Search over biaxial strain in the (0001) plane for a target minimum direct gap in SiO2 (P3_121)

Calculations with PBEsol in VASP serve to locate the biaxial strain in the (0001) plane at which SiO2 (P3_121) reaches a minimum direct gap of 5.91 eV, within 0.01 eV. Only the settings -2.4, -1.2, 0, +1.2 and +2.4 % were available for the runs.

At 0 %, the first run yields 5.99 eV.

Since the value is above the target and a single run gives no direction, a second run follows at -1.2 %, giving 6.03 eV.

A straight line through the last two runs reaches the target at about +2.4 %. The nearest available setting is +2.4 %, which gives 5.91 eV.

This is within the tolerance, and the search ends after three runs.